We want to find the share of Ga replaced by In at which GaSb (zinc blende) has a maximum zone-centre vibration frequency of 201 cm⁻¹, to within 2 cm⁻¹. The calculations are done with PBEsol in VASP. The runs can only be carried out at the following settings: 0, 25, 50, 75 and 100 %.

Run 1 is made at 75 %. Result: 193 cm⁻¹.

This is too low, and one point alone does not tell us which way to move. The second run, at 25 %, gives 207 cm⁻¹.

A straight line through the last two runs reaches the target at about 46 %. The nearest available setting is 50 %, which gives 200 cm⁻¹.

That is close enough to the target, and no further run is needed.